# Adjustment of biaxial strain in the (110) plane to reach a set mean nearest-neighbour distance for MgZnO2 (P4/mmm)

The aim was to find the biaxial strain in the (110) plane at which the mean nearest-neighbour distance of MgZnO2 (P4/mmm) reached 2.081 Å, within 0.002 Å. This was determined by calculations with PBEsol in GPAW. Calculations could be carried out only at 0, +0.8, +1.6 and +2.4 %.

The run at 0 % came first and gave 2.119 Å. At the outermost setting, the first run had returned a value above the target. The search continued on the one remaining side with +0.8 %, which gave 2.109 Å.

From the last two runs, a linear estimate placed the target at roughly +3.04 %. The nearest setting available was +2.4 %, which gave 2.082 Å. This met the tolerance, and the search stopped after three runs.